# Finding the biaxial strain in the (0001) plane at which LiAsO3 (R-3) reaches a target band gap

We now ask at which biaxial strain in the (0001) plane the band gap of LiAsO3 (R-3) reaches 5.589 eV, to within 0.050 eV, and we answer this with calculations using G0W0@PBE in VASP. Before these calculations were made, the crystal structures had been relaxed with a different method, PBEsol. We should keep in mind that runs are possible only at -1.6, -0.8, 0, +0.8 and +1.6 %.

At 0 %, the first calculation gives a value of 6.074 eV.

That lies above the target. With only one run we do not yet know which way to move, so we add a run at -1.6 %, which yields 6.549 eV.

A straight line through the last two runs reaches the target at about +1.63 %. The nearest available setting is +1.6 %, which gives 5.566 eV.

Since this is within the tolerance of the target, the search ends at this point.